Calculations with PBEsol in the unnamed code are used to find the strain along [001] under uniaxial stress at which the volume per atom of KCuO (I4/mmm) is 19.18 Å³, within 0.01 Å³. Calculations can be carried out only at -0.8, 0, +0.8 and +1.6 %.

The search begins at 0 %, where the value is 19.26 Å³.

The current value is too high. It is known that stretching a crystal usually gives it more volume. The search therefore moves to -0.8 %, which yields 19.17 Å³.

With this result inside the tolerance, the search ends.

The setting at which the value would be exactly 19.18 Å³ is estimated by interpolation as about -0.711 %.